Which of these 13 crystals of four elements has a density of 4.51 g/cm³, within 0.20 g/cm³? We calculate the density one candidate at a time with LDA in the unnamed code. Each candidate's mean atomic mass is known in advance, and the list is below.

\begin{tabular}{lr}
\hline
candidate & mean atomic mass (u) \\
\hline
ZrTaSiN (R3m) & 78.57 \\
TiVPb2O6 (Pmm2) & 60.92 \\
VTl4SnF12 (P-3m1) & 67.51 \\
In2NiCu7Ag2 (Pmm2) & 79.07 \\
Cu2Ag2PCl (P4mm) & 68.21 \\
Ti2Sn2Pb3C3 (R3m) & 99.08 \\
RbVCrO6 (Imma) & 31.60 \\
ZrWSiN (R3m) & 79.29 \\
Zn8Te2Se3S3 (P3m1) & 69.46 \\
SrZrAl2O6 (I-42m) & 32.88 \\
Ge2SnPbSe4 (P4/mmm) & 98.38 \\
V4FeCuO12 (P-1) & 28.62 \\
TiSnPbC (Pmm2) & 96.45 \\
\hline
\end{tabular}

In earlier results for crystals of four elements, those with a higher mean atomic mass have tended to show a higher density, and we use that to choose the next candidate.

The first candidate is V4FeCuO12, and it gives 3.99 g/cm³. The result is below the target, so the next pick has a higher mean atomic mass. That is SrZrAl2O6, with 32.88 u, and it gives 5.58 g/cm³. The straight line through the last two results reaches the target at a mean atomic mass of about 30.01 u, so RbVCrO6, with 31.60 u, is next. It comes out at 4.18 g/cm³. The search ends here without a match. Going by the results so far and the rule that guided the search, the crystal we want should have a mean atomic mass between 31.60 u and 32.88 u, but none of the untried candidates falls in that range. The closest result came from RbVCrO6, at 4.18 g/cm³.